Which of 12 crystals that contain gallium has a minimum direct gap of 1.571 eV, to within 0.050 eV, is determined by calculating one candidate after another with LDA+SOC in GPAW. Prior to these calculations, all structures had been relaxed with PBEsol. The candidates are listed below together with their mean atomic masses, which are known in advance.

| candidate | structure | mean atomic mass (u) |
|---|---|---|
| Sc2AlGaN4 | P4/mmm | 30.3 |
| Ga3AsP2 | P3m1 | 57.7 |
| LiGaTe2 | I-42d | 83.0 |
| Al2GaAsP2 | Cm | 43.4 |
| AlGa5As6 | P3m1 | 68.8 |
| Ga4As3P | Amm2 | 66.8 |
| Al2GaSb3 | P3m1 | 81.5 |
| Al2GaSbP2 | Cm | 51.2 |
| GaAlP2 | P-4m2 | 39.7 |
| GaP | zinc blende | 50.3 |
| AlGa3As2P2 | Cm | 56.0 |
| GaN | wurtzite | 41.9 |

In earlier results for crystals that contain gallium, the mean atomic mass and the minimum direct gap mostly change in opposite directions. This relation, limited to crystals that contain gallium, served as a guide in the search.

Starting with Al2GaSb3, a value of 0.164 eV is obtained.

As the value falls short of the target, a candidate with a lower mean atomic mass is chosen, namely GaN (41.9 u), which yields 2.084 eV.

From a linear estimate, a mean atomic mass of about 52.5 u is expected to give the target. The calculation is therefore performed for Al2GaSbP2 (51.2 u), the closest remaining candidate, giving 0.725 eV.

The straight line through the latest two results reaches the target near a mean atomic mass of 45.4 u. Al2GaAsP2, whose mean atomic mass of 43.4 u is the closest of the remaining candidates, is calculated next and gives 1.565 eV.

This crystal is thus the one sought, and no further candidates were calculated. In total, four runs were made.